The mean nearest-neighbour distance of CoMoSe2S2 (single layer) should come to 2.3555 Å (tolerance 0.0007 Å). The strain along the line at right angles to a shortest lattice vector under uniaxial stress is varied, and each setting is calculated with PBE in CP2K. Calculations are limited to -3, -1.5, 0, +1.5 and +3 %.

At +1.5 % the result is 2.3603 Å.
So far the value is too high. Known from physics: stretching a crystal usually moves its atoms apart. Next run uses 0 % and gives 2.3560 Å.
This meets the target of 2.3555 Å. Search ends.